We want to find the biaxial strain in the (100) plane at which SiO2 (P2_12_12_1) has a minimum direct gap of 5.46 eV, give or take 0.01 eV. The runs use PBE in Quantum ESPRESSO 7.5. Keep in mind that calculations can be run only at -1.5, -0.75, 0, +0.75 and +1.5 %, so the answer has to be one of these settings.

A first run at 0 % yields 5.53 eV. Since the result is too high and the direction is not yet known, a second run follows at +0.75 %, giving 5.50 eV. A linear estimate from the last two runs puts the target near +1.75 %. We run at +1.5 %, the closest setting available, and get 5.46 eV. This is within the tolerance, so the search ends here.